### Searching point defects in crystals that contain germanium for a wanted substitution energy

Here we ask which of 12 point defects in crystals that contain germanium comes within 0.200 eV of a substitution energy of 2.637 eV. Calculations with SevenNet-l3i5+D3(BJ) in SevenNet are run for one candidate after another.

Here are the values of change in volume per atom for the candidates, known from earlier calculations.

| candidate | crystal structure | defect | change in volume (%) |
|---|---|---|---|
| ZrHfGe2O8 | I-4m2 | Al-doped, cell of 36 atoms | −0.1 |
| MgZnGe2O6 | R3 | F-doped, cell of 40 atoms | 1.6 |
| La2MgGeO6 | R-3 | Al-doped, cell of 40 atoms | 0.0 |
| Ge2SiN4 | I-42d | Ga-doped, cell of 28 atoms | 0.9 |
| Ge5SnN8 | R-3m | C-doped, cell of 28 atoms | 0.4 |
| ScTaSiGeO8 | I-4m2 | Nb-doped, cell of 48 atoms | 0.2 |
| Y2SiGeO7 | Cm | F-doped, cell of 33 atoms | 0.9 |
| GeSn3O8 | Immm | Bi-doped, cell of 24 atoms | 3.0 |
| GeSnO4 | P-42_1m | In-doped, cell of 24 atoms | 1.0 |
| ZrGe3O8 | Immm | Bi-doped, cell of 24 atoms | 6.4 |
| GeSnSe3S | P3m1 | Ta-doped, −1.6% biaxial strain in the (0001) plane, cell of 24 atoms | −1.1 |
| Si2GeSnO8 | Cmmm | Bi-doped, cell of 48 atoms | 3.5 |

For point defects in crystals that contain germanium, earlier results point to a simple trend: the change in volume per atom and the substitution energy tend to rise together, so a larger change in volume per atom mostly means a higher substitution energy. That trend guides our choice.

The search opens with F-doped Y2SiGeO7, whose calculated substitution energy is 0.968 eV. That is too low, so next we take a crystal with a larger change in volume per atom: Bi-doped Si2GeSnO8, whose change in volume per atom is 3.5 %. It gives 4.124 eV. A linear estimate from the last two results suggests a change in volume per atom of roughly 2.3 %. F-doped MgZnGe2O6, with 1.6 %, is the nearest candidate left, and its result is 0.265 eV. Joining the last two results with a straight line points to a change in volume per atom of about 2.8 %. Among the remaining crystals, Bi-doped GeSn3O8 is closest with 3.0 %. It yields 2.691 eV. With that, this crystal meets the target of 2.637 eV, and no further candidates need checking.